The aim is to find, among 11 crystals that contain silicon, one with a band gap of 4.345 eV, to within 0.200 eV. Candidates are calculated one after another with mBJ, using VASP 6.6.1. All structures used here come from an earlier relaxation with PBEsol. The table below gives the known mean atomic mass of each candidate.

```json
[
  {"candidate": "SnSiO4", "structure": "C222_1", "mean atomic mass (u)": 35},
  {"candidate": "Si2GeSnO8", "structure": "I-4m2", "mean atomic mass (u)": 31},
  {"candidate": "Mg2SiSnO6", "structure": "R3", "mean atomic mass (u)": 29},
  {"candidate": "Os4Si3Ge", "structure": "R3", "mean atomic mass (u)": 115},
  {"candidate": "Hf2SiSnO8", "structure": "Pmmn", "mean atomic mass (u)": 53},
  {"candidate": "Si3N4", "structure": "Fd-3m", "mean atomic mass (u)": 20},
  {"candidate": "Si3SnO8", "structure": "Imm2", "mean atomic mass (u)": 28},
  {"candidate": "Si4GeSn3C8", "structure": "R3m", "mean atomic mass (u)": 40},
  {"candidate": "Si7Pb", "structure": "Cm", "mean atomic mass (u)": 50},
  {"candidate": "SnSiO4", "structure": "I4_1md", "mean atomic mass (u)": 35},
  {"candidate": "ScTaSiGeO8", "structure": "I-4m2", "mean atomic mass (u)": 38}
]
```

Earlier results for crystals that contain silicon show that those with a higher mean atomic mass mostly have a smaller band gap. This guides the choice of the next candidate.

Candidate 1 is Os4Si3Ge. The calculation gives 0.527 eV. Too low, so a lower mean atomic mass is wanted next. Hf2SiSnO8, with 53 u, gives 4.397 eV. So this crystal meets the target 4.345 eV, and no further candidates need to be checked.